In-plane stress of CsPbBr2Cl (P4/mmm) as a function of biaxial strain in the (100) plane

For CsPbBr2Cl (P4/mmm), the question is which biaxial strain in the (100) plane gives an in-plane stress of -0.9 GPa within 0.1 GPa. Each run is an r2SCAN calculation in VASP. The entries for this crystal cover -1.6, -0.8, +0.8 and +1.6 % and no other settings.

At +0.8 %, the starting point, the result is 0.5 GPa. So far the value is too high. It is known that more stretching needs more tensile stress. Accordingly -1.6 % is tried next and yields -1.1 GPa. Since the target falls between the runs at -1.6 % and +0.8 %, the next run is at -0.8 %, between them. The result is -0.5 GPa. The search ends without a setting that satisfies the tolerance. The results for the neighbours -1.6 % and -0.8 % lie on either side of -0.9 GPa. The better of the two is -1.6 %, at -1.1 GPa. Linear interpolation between them suggests a setting of about -1.33 %.